Finding a wanted defect formation energy among oxygen interstitials in crystals that contain tin

I used SevenNet-0 in SevenNet 0.13.0 to find which of 11 oxygen interstitials in crystals that contain tin reaches a defect formation energy of −2.729 eV. The tolerance was 0.200 eV, and each run covered one candidate. From earlier calculations we have the maximum shift of a host atom for each candidate:

```
candidate   crystal structure                            defect  max. shift of a host atom (Å)
Si6Ge3Sn                 Imm2  O interstitial, cell of 31 atoms                          0.461
Si3SnC4                   R3m  O interstitial, cell of 33 atoms                          0.479
Si5Sn                    P2/m  O interstitial, cell of 25 atoms                          0.589
SnO2                 I4_1/amd  O interstitial, cell of 31 atoms                          0.716
Zn3CdSn2O8                 Pm  O interstitial, cell of 29 atoms                          0.617
SnP                 rock salt  O interstitial, cell of 33 atoms                          0.559
Hf2SnC               P6_3/mmc  O interstitial, cell of 33 atoms                          0.448
SnSiO4                   Cmmm  O interstitial, cell of 25 atoms                          0.725
Mg2SiSnO6                  R3  O interstitial, cell of 41 atoms                          0.686
Na2AuSn                 F-43m  O interstitial, cell of 33 atoms                          0.913
Si5Ge6Sn                 P3m1  O interstitial, cell of 37 atoms                          0.583
```

Among oxygen interstitials in crystals that contain tin, a larger maximum shift of a host atom mostly goes with a higher defect formation energy. That is what earlier results show. It guided my choice here.

The O interstitial in Zn3CdSn2O8 came first. Its defect formation energy is 1.488 eV. The value is too high. Next came the O interstitial in Si6Ge3Sn, with a smaller maximum shift of a host atom of 0.461 Å. That gives −2.547 eV. This is the one. The search among the crystals stops here.